**Target minimum direct gap in crystals of four elements**

Candidates: 12 crystals of four elements. Target minimum direct gap 2.338 eV ± 0.100 eV. One calculation per candidate, optB88-vdW, VASP 6.6.1. Relaxation was done separately, with PBE. Mean atomic mass of each candidate, already known:

| candidate | structure | mean atomic mass (u) |
|---|---|---|
| SrCaMg2H8 | P-3m1 | 15.4 |
| Al3GaInAs5 | R3m | 64.0 |
| MgZn2Cd2Te5 | R3m | 101.8 |
| Li2ZrWO6 | R3 | 38.5 |
| Li2ZnSnS4 | I-42m | 40.8 |
| Ba2ZrTiO6 | P4/mmm | 51.0 |
| KScCd2F8 | Cm | 38.4 |
| TaNbAg2O6 | R3 | 58.6 |
| Ta2NbAsO10 | Amm2 | 49.3 |
| Sr2HfTiO6 | P4/mmm | 49.8 |
| Be2CdHgSe4 | P3m1 | 80.9 |
| KTi2BiO6 | P4/mmm | 44.0 |

The choice of candidates relies on earlier results for crystals of four elements, in which a higher mean atomic mass has mostly come with a smaller minimum direct gap.

Start with TaNbAg2O6: 2.166 eV. To bring the result up, Ba2ZrTiO6 is calculated next, with a lower mean atomic mass of 51.0 u. It gives 2.303 eV. That meets the target of 2.338 eV, so this crystal is the one looked for. Stopped after two runs.